This search looks for the share of Se replaced by S at which the lattice parameter c of Na6ZnSe4 (P6_3mc) comes to 6.840 Å, within 0.010 Å, using PBEsol in Quantum ESPRESSO 7.5. The available runs cover 0, 25, 50, 87.5 and 100 % and no other settings.

The search begins at 50 %, with a result of 6.993 Å. This is too high, and one run does not show which way to move, so the second run goes to 87.5 %. It gives 6.884 Å.

The last step moved in the right direction but not far enough, so the next run goes further, to 100 %. It gives 6.840 Å. This value falls within the tolerance, and the search concludes.